The minimum direct gap across crystals of space group Imm2 and the search for a target value

Among 10 crystals of space group Imm2, we look for a minimum direct gap of 1.770 eV, allowing a tolerance of 0.100 eV. The minimum direct gap is computed with r2SCAN in the unnamed code, one candidate at a time. All structures used here were relaxed beforehand with PBE.

For all candidates, the mean atomic mass is known in advance, as given in the following table.

<table>
<tr><th>candidate</th><th>mean atomic mass (u)</th></tr>
<tr><td>In3As2P</td><td>87.55</td></tr>
<tr><td>Si3Ge3N8</td><td>29.59</td></tr>
<tr><td>CsInBrF2</td><td>73.13</td></tr>
<tr><td>ZnCd4Te5</td><td>115.30</td></tr>
<tr><td>Zr3Sn3N8</td><td>52.99</td></tr>
<tr><td>Hf3Si3N8</td><td>52.27</td></tr>
<tr><td>Zr3Si3N8</td><td>33.57</td></tr>
<tr><td>Sc2GeTe3Se</td><td>89.19</td></tr>
<tr><td>CsGaBrF2</td><td>64.11</td></tr>
<tr><td>Ga2InAs3</td><td>79.84</td></tr>
</table>

The choice of the next candidate follows a tendency seen in earlier results for crystals of space group Imm2, where a higher mean atomic mass mostly goes with a smaller minimum direct gap. A first calculation for Zr3Sn3N8 yields 1.286 eV. Because this is too low, the search moves to Hf3Si3N8, a crystal with a lower mean atomic mass of 52.27 u. Its result is 1.762 eV. The search thus ends with this crystal, which meets the target within the tolerance.